# Tuning the band gap of Al2GaAs2P (P3m1) by strain along [0001] under uniaxial stress

Using PBEsol in FLEUR MaX-R8.1, we search for the strain along [0001] under uniaxial stress that gives Al2GaAs2P (P3m1) a band gap of 1.10 eV, within 0.01 eV. All structures used here had first been relaxed with PBE. Only the settings -1.5, -0.75, 0, +0.75 and +1.5 % were available for the calculations.

The first run, at 0 %, gives 1.19 eV. This is too high, but a single point does not show the direction, so we make a second run at −0.75 %. The result is 1.21 eV.

That moved away from the target, so the next run is on the other side, at +0.75 %, with 1.15 eV. A straight line through the last two runs reaches the target at about +2.00 %. The nearest available setting is +1.5 %, which gives 1.11 eV. The result is within the tolerance, so the search is complete after four runs in total.